Which of 8 crystals of space group P4/mmm has a bulk modulus of 206.8 GPa, within 9.0 GPa? We calculate the bulk modulus for one candidate at a time, with r2SCAN+D3(BJ) in the unnamed code.

The table shows the mean nearest-neighbour distance for each candidate. These values come from earlier calculations.

```
candidate  mean nearest-neighbour distance (Å)
SrCaSbI                                  3.182
Sc2CN                                    2.281
AuPt                                     2.809
TiNbPC                                   2.337
SrZrTeO2                                 2.461
TiNbCN                                   2.161
TiNbAsC                                  2.386
TaNbC2                                   2.222
```

Among crystals of space group P4/mmm, a larger mean nearest-neighbour distance mostly goes with a lower bulk modulus. Earlier results show this. It guides our choice.

We start with TiNbAsC. The result is 194.3 GPa. The value is below the target. Next comes TiNbPC, whose mean nearest-neighbour distance is smaller at 2.337 Å. The result is 212.6 GPa. This crystal meets the target of 206.8 GPa. The search ends after two runs.